Using LAMMPS 22 Jul 2025 with rigid-ion Morse, we determined which pressure brings the change in volume per atom of Ba2ZrTiO6 (P4/mmm) to -4.9 %, allowing a deviation of 0.4 %. Runs are available at 4, 8, 12 and 16 GPa and at no other settings.

The initial setting of 16 GPa results in -7.5 %. Since the first run was made at an extreme setting and the value obtained was too low, the remaining settings all lie on one side. Of these, 12 GPa is the next, and it gives -5.9 %. A linear estimate based on the last two points places the target near 9.5 GPa. We therefore ran at 8 GPa, the closest setting available, and obtained -4.1 %. Between the neighbouring settings 8 GPa and 12 GPa the result passes through the target of -4.9 %, but neither setting itself comes within the tolerance. The best available result is therefore that for 8 GPa, -4.1 %. On a linear interpolation, the target corresponds to about 9.8 GPa.

The runs discussed in this section are tabulated below in order of execution.

| pressure (GPa) | change in volume (%) |
|---|---|
| 16 | -7.5 |
| 12 | -5.9 |
| 8 | -4.1 |